Finding the strain along [1-100] under uniaxial stress at which GaN (wurtzite) reaches a set mean nearest-neighbour distance

Using PET-MAD-S 1.6 in UPET, runs at several settings of strain along [1-100] under uniaxial stress are made until the mean nearest-neighbour distance of GaN (wurtzite) lies within 0.0010 Å of 1.9527 Å. At settings other than -2.4, -1.2, 0, +1.2 and +2.4 %, no runs are possible.

The first run, at 0 %, gives 1.9453 Å. Known from physics: stretching a crystal usually moves its atoms apart. With the current value too low, the search moves to +1.2 % and obtains 1.9486 Å. Drawing a straight line through the last two results puts the target at about +2.7 %, so +2.4 % is run next and gives 1.9524 Å. That result is close enough to the target of 1.9527 Å, and the search stops after three runs.